Finding a wanted band gap within crystals that contain indium

The aim was to find which of 14 crystals that contain indium had a band gap of 1.17 eV, within 0.05 eV. The band gap was calculated for one candidate at a time with PBE in VASP 6.6.1. Structure relaxation had been done earlier with PBEsol.

For all candidates, the mean atomic mass was known beforehand:

| candidate | mean atomic mass (u) |
|---|---|
| InAg3Au (Cm) | 127 |
| Sc2InN3 (Immm) | 41 |
| AlIn4As2P3 (R3m) | 73 |
| Y2InN3 (Immm) | 56 |
| InCuAu (P6_3/mmc) | 125 |
| InFe3Co4 (Pmmm) | 65 |
| AlIn2SbP2 (Imm2) | 73 |
| AlGaIn2Se6 (Cm) | 80 |
| Y4InN5 (Immm) | 54 |
| GaInAs2 (R3m) | 84 |
| Al2InBN4 (Pm) | 29 |
| InSn (C222) | 117 |
| Cs2InAgBr3Cl3 (Cmmm) | 83 |
| LiIn2AgS4 (I-4) | 59 |

Earlier data on crystals that contain indium linked a higher mean atomic mass with a smaller band gap in most cases. This relation, limited to crystals that contain indium, directed the search.

Candidate 1, AlGaIn2Se6, gave a band gap of 0.45 eV. Since the value fell short of the target, Y4InN5 was chosen for its lower mean atomic mass of 54 u. Its result was 0.74 eV. The result lay below the target. The next candidate, Sc2InN3, had a lower mean atomic mass (41 u) and gave 1.14 eV. This crystal met the target, so the search stopped here.